The question is at which biaxial strain in the (001) plane the volume per atom of Mn3FeNi12 (P4/mmm) reaches 10.553 Å³, within 0.020 Å³. I answered it with calculations using LDA in VASP 6.6.1. As for the grid, it covers 0, +1.5, +3 and +4.5 % and nothing in between, since no other settings could be run.

A first run at 0 % yields 10.321 Å³. Here the physics helps: stretching a crystal usually gives it more volume. With the current value too low, the search moves to +1.5 %, giving 10.442 Å³. From a linear estimate through the last two runs, the target should be near +2.9 %. The closest available setting, +3 %, gives 10.551 Å³. This one is within tolerance: 10.551 Å³ at +3 %. That makes three runs in all.

For reference, this table lists every run from the steps above, in order.

```json
[
  {"strain (%)": 0, "volume per atom (Å³)": 10.321},
  {"strain (%)": 1.5, "volume per atom (Å³)": 10.442},
  {"strain (%)": 3, "volume per atom (Å³)": 10.551}
]
```